The biaxial strain in the (111) plane is varied until the volume per atom of TaC (rock salt) equals 10.742 Å³ to within 0.030 Å³. Each run is a calculation with MS-B86bl in VASP. The set of admissible settings is restricted to -3.6, -2.4, -1.2 and 0 %.

At 0 %, the starting point, the calculation returns 11.078 Å³. The present value is too high. As stretching a crystal usually gives it more volume, the appropriate next setting is -2.4 %. The calculation at this setting gives 10.739 Å³. The result matches the target within the tolerance, and the workflow stops after two runs. From the runs on either side, the setting that gives exactly 10.742 Å³ is estimated by interpolation to be about -2.38 %.